Finding the pressure that gives Ru (hcp) a target volume per atom

Which pressure gives Ru (hcp) a volume per atom of 13.224 Å³, within 0.010 Å³? We address this with WC calculations in Quantum ESPRESSO 7.5. Calculations are available only at 0, 2, 4 and 6 GPa.

We begin with 0 GPa, which gives 13.443 Å³. The result to date is too high. The next step follows from the fact that pressure lowers the volume per atom. Setting 2 GPa gives 13.366 Å³. A linear estimate from the last two runs points to about 5.7 GPa. We run the closest available setting, 6 GPa. This yields 13.220 Å³. It matches 13.224 Å³ within the tolerance. The search ends after three runs.